# Which of the films with (11-20) faces that contain carbon has the wanted density of states near the Fermi level

This search covers 8 films with (11-20) faces that contain carbon. The target density of states near the Fermi level is 0.630 states/eV per atom, with a tolerance of 0.020 states/eV per atom. One candidate at a time is calculated with LDA, using GPAW. We already have the mean nearest-neighbour distance of each candidate from earlier calculations. The values are as follows.

```json
[
  {"candidate": "Si2GeC(11-20)", "crystal structure": "R3m", "film": "10.0 Å", "mean nearest-neighbour distance (Å)": 2.005},
  {"candidate": "VBC(11-20)", "crystal structure": "P-6m2", "film": "6.9 Å", "mean nearest-neighbour distance (Å)": 1.791},
  {"candidate": "Ge3C(11-20)", "crystal structure": "R3m", "film": "7.1 Å", "mean nearest-neighbour distance (Å)": 2.071},
  {"candidate": "SiGe2C(11-20)", "crystal structure": "R3m", "film": "7.1 Å", "mean nearest-neighbour distance (Å)": 2.054},
  {"candidate": "V2CO(11-20)", "crystal structure": "R-3m", "film": "5.8 Å", "mean nearest-neighbour distance (Å)": 1.940},
  {"candidate": "TaNbC2(11-20)", "crystal structure": "R-3m", "film": "6.3 Å", "mean nearest-neighbour distance (Å)": 2.102},
  {"candidate": "Si3Ge2C(11-20)", "crystal structure": "P3m1", "film": "7.2 Å", "mean nearest-neighbour distance (Å)": 2.125},
  {"candidate": "Si2Ge5C(11-20)", "crystal structure": "P3m1", "film": "5.6 Å", "mean nearest-neighbour distance (Å)": 2.206}
]
```

Earlier results for films with (11-20) faces that contain carbon show a pattern. Those with a larger mean nearest-neighbour distance mostly have a lower density of states near the Fermi level. This guides our choice among them.

Si3Ge2C(11-20) is the first candidate. It gives a density of states near the Fermi level of 0.220 states/eV per atom. Since the result is too low, the next candidate has a smaller mean nearest-neighbour distance. It is VBC(11-20), whose mean nearest-neighbour distance is 1.791 Å. The calculation gives 0.622 states/eV per atom. The result lies within the tolerance. So this is the crystal sought.